Search among 8 crystals of space group I-4 for one with a band gap of 1.309 eV, with a tolerance of 0.200 eV. The band gap of each candidate is calculated in turn, with PBE in VASP 6.6.1. The geometries used here come from an earlier relaxation with PBEsol.

Known mean atomic mass for all candidates:

| candidate | mean atomic mass (u) |
|---|---|
| CsP4F13 | 27.99 |
| ScInCu2S4 | 51.89 |
| VGaSe4 | 72.76 |
| CsAs4F13 | 37.75 |
| Cu2GePbSe4 | 90.35 |
| CsSb4F13 | 48.16 |
| Zn4SiSnO8 | 38.31 |
| Ga2CdTe4 | 108.89 |

Within crystals of space group I-4, earlier results mostly pair a higher mean atomic mass with a smaller band gap. The selection follows this.

CsSb4F13 is calculated first and gives 4.621 eV. With the value too high, Cu2GePbSe4 comes next for its higher mean atomic mass of 90.35 u, and it gives 0.000 eV. A linear estimate from the last two results places the target near a mean atomic mass of 78.40 u. The closest remaining candidate is VGaSe4 (72.76 u), which gives 0.000 eV. The result lies below the target, so the search moves to a lower mean atomic mass. ScInCu2S4, at 51.89 u, gives 1.221 eV. That matches the target within tolerance, and the search ends with this crystal.